Target: a change in volume per atom of -0.86 %, within 0.06 %. Candidates: 13 gold-doped crystals. Method: PET-OMAD-S in UPET 0.3.1, one candidate at a time.

The table lists the distance to the site's neighbours of each candidate from earlier calculations.

| candidate | crystal structure | defect | mean distance to neighbours (Å) |
|---|---|---|---|
| LaRu2Si2 | I4/mmm | Au-doped, cell of 25 atoms | 2.509 |
| ZnCd3SeS3 | Ima2 | Au-doped, cell of 32 atoms | 2.473 |
| Y2CoAgSb2 | R3m | Au-doped, cell of 24 atoms | 2.876 |
| Pt3Ru2 | R-3m | Au-doped, cell of 35 atoms | 2.785 |
| Pt | fcc | Au-doped, cell of 27 atoms | 2.778 |
| Na2HgSn | F-43m | Au-doped, cell of 32 atoms | 3.023 |
| ZnSnAs2 | P-4m2 | Au-doped, cell of 32 atoms | 2.491 |
| PdPt | R-3m | Au-doped, cell of 32 atoms | 2.770 |
| InAg3 | Cu3Au type | Au-doped, cell of 32 atoms | 2.931 |
| ZnTe | wurtzite | Au-doped, cell of 36 atoms | 2.685 |
| ZnCu2GeTe4 | I-4 | Au-doped, cell of 40 atoms | 2.674 |
| Ti3Pd5 | P4/mmm | Au-doped, cell of 32 atoms | 2.752 |
| Ag2SiTe3 | Cmc2_1 | Au-doped, cell of 36 atoms | 2.718 |

For gold-doped crystals, earlier results link the two properties. Those with a larger distance to the site's neighbours mostly have a smaller change in volume per atom. The next candidate is chosen on this basis.

First we calculate Au-doped Na2HgSn. The change in volume per atom is -1.68 %. The result is below the target. Next is Au-doped Pt3Ru2, whose distance to the site's neighbours is smaller, at 2.785 Å. It gives 0.36 %. A straight line through the last two results puts the target at a distance to the site's neighbours of about 2.927 Å. Among those left, Au-doped InAg3 comes nearest (2.931 Å). It gives 0.00 %. After three runs, the search stopped without a hit. The expected range for the distance to the site's neighbours is 2.931 Å to 3.023 Å. This follows from the results and the rule used to pick candidates. No untried candidate is inside this range. The best result was -1.68 %, for Au-doped Na2HgSn.